Finding the biaxial strain in the (001) plane at which ThGeO4 (I4_1/a) has the desired minimum direct gap

For ThGeO4 (I4_1/a), the biaxial strain in the (001) plane is sought at which the minimum direct gap equals 4.18 eV to within 0.01 eV. The calculations use PBEsol in the unnamed code. Runs can be carried out at the following settings only: -1.5, -0.75, 0, +0.75 and +1.5 %.

The search begins at 0 %, with a result of 4.08 eV. As the value is below the target and one run cannot show the direction, the next run is at +1.5 %. The result is 3.92 eV. From a straight line through the last two points, about -0.94 % is expected to meet the target. The nearest setting is -0.75 %, and it gives 4.14 eV. A linear estimate through the two latest runs gives about -1.16 %. The run at the nearest setting, -1.5 %, yields 4.18 eV. This agrees with the target of 4.18 eV within the tolerance. The search stops.